This search looks for the share of Si replaced by Ge at which Si3N4 (P6_3/m) has a mean nearest-neighbour distance of 1.773 Å, within 0.005 Å. Each run uses PBE in the unnamed plane-wave code. Runs are available only at 0, 33.3, 50, 83.3 and 100 %.

Run one is at 33.3 % and gives 1.758 Å. This is too low. One run does not show which way to go, so a second run is made at 83.3 %. It gives 1.821 Å. A straight line through the last two runs reaches the target at about 45 %. The nearest available setting is 50 %. It gives 1.772 Å. The target of 1.773 Å is reached within the tolerance. The search ends here after three runs.